Target: a minimum direct gap of 0.81 eV within 0.09 eV. Candidates: 8 crystals of three elements. Calculations: LAK, VASP 6.6.1, one at a time. The geometries used here come from a relaxation with r2SCAN. The table gives the known mean atomic mass of each candidate.

```
candidate  structure  mean atomic mass (u)
HfGeO4          P312                    53
MgZn3S4           Pm                    44
YScN2           C2/m                    40
MgCdS2          R-3m                    50
SrMg2P2        P-3m1                    40
Na5AgTe3       P-62m                    67
Pb4Te3Se      P4/mmm                   161
Al5InSb6        P3m1                    82
```

In earlier results for crystals of three elements, the minimum direct gap is mostly smaller where the mean atomic mass is higher. This is used to select among the candidates.

1. First, MgZn3S4. Result: 3.43 eV.
2. Too high. Next candidate, higher in mean atomic mass: Al5InSb6 (82 u), with 1.10 eV.
3. Above the target, so the choice moves to a higher mean atomic mass. Pb4Te3Se (161 u) gives 0.85 eV.

The result matches the target 0.81 eV, so this is the crystal looked for. The search stops after three runs.